# A wanted formation energy sought among crystals of space group P4_12_12

To identify which of 12 crystals of space group P4_12_12 reaches a formation energy of -1.0659 eV/atom, within 0.1000 eV/atom, the candidates are calculated in turn with PBEsol in GPAW 26.7.0. Values of the mean atomic mass are known for all candidates and are summarised below.

\begin{tabular}{lr}
\hline
candidate & mean atomic mass (u) \\
\hline
TiO2 & 26.62 \\
NaFeS2 & 35.74 \\
GeF2 & 36.88 \\
SnF2 & 52.24 \\
NaFeSe2 & 59.19 \\
GeO2 & 34.88 \\
HgP4 & 64.90 \\
NaFeO2 & 27.71 \\
SiO2 & 20.03 \\
CdP4 & 47.26 \\
ZnP4 & 37.86 \\
TeO2 & 53.20 \\
\hline
\end{tabular}

Earlier results for crystals of space group P4_12_12 indicate that a higher mean atomic mass mostly comes with a higher formation energy, and the candidates are chosen with this in mind. NaFeSe2 is calculated first and yields -0.4901 eV/atom. The value lies above the target. The next candidate, SnF2, has a lower mean atomic mass (52.24 u) and yields -2.2386 eV/atom. Linear estimation from the last two results gives a mean atomic mass of about 56.90 u. The nearest remaining candidate, TeO2 (53.20 u), is calculated and gives -1.1147 eV/atom. The target value of -1.0659 eV/atom is reached with this crystal, after three runs in total.